Among 16 crystals of space group C2/c, a crystal is sought whose formation energy is −0.639 eV/atom, within 0.100 eV/atom. Each candidate is calculated in turn with MACE-MPA-0, using MACE 0.3.16.

The mean nearest-neighbour distance of every candidate is known from previous calculations and is tabulated as follows.

```
candidate  mean nearest-neighbour distance (Å)
FeCo3                                   2.4748
NaLiAg2O2                               2.1155
ScAlO3                                  1.9206
Ta2O5                                   1.9087
Ta3WC4                                  2.1945
K2GeO3                                  2.0641
K2CO3                                   1.7969
Li2CO3                                  1.5041
BaCuAgO2                                2.0582
LiSbS2                                  2.5527
K2SiO3                                  1.9872
Mg2Zn                                   2.9136
TaNbAg2O6                               2.0722
Al2AuBi2                                2.7375
Ni2Pd                                   2.5464
LaNbO4                                  1.9958
```

For crystals of space group C2/c, previous results indicate that the formation energy is mostly higher where the mean nearest-neighbour distance is larger. Candidates are chosen accordingly.

1. Starting with Ta2O5, the result is −3.021 eV/atom.
2. As the value is below the target, Al2AuBi2 is tried next, having a larger mean nearest-neighbour distance (2.7375 Å). It yields −0.048 eV/atom.
3. The last two results, joined by a straight line, point to a mean nearest-neighbour distance near 2.5727 Å. The closest remaining candidate, LiSbS2 (2.5527 Å), gives −0.684 eV/atom.

The target is met by LiSbS2, with a value of −0.684 eV/atom.